Using PET-OMat-S in UPET, we look for the share of Sb replaced by As that brings the Debye temperature of GaSb (zinc blende) to 254 K, within 2 K. The set of possible runs is fixed: 0, 25, 50, 75 and 100 %.

A first calculation at 25 % yields 258 K. This is above the target. With only one point, the direction is not yet clear, so we try 0 % next, which gives 253 K. That is close enough to the target of 254 K, and the search stops after two runs. Interpolated between the runs, the setting for exactly 254 K is about 5.0 %.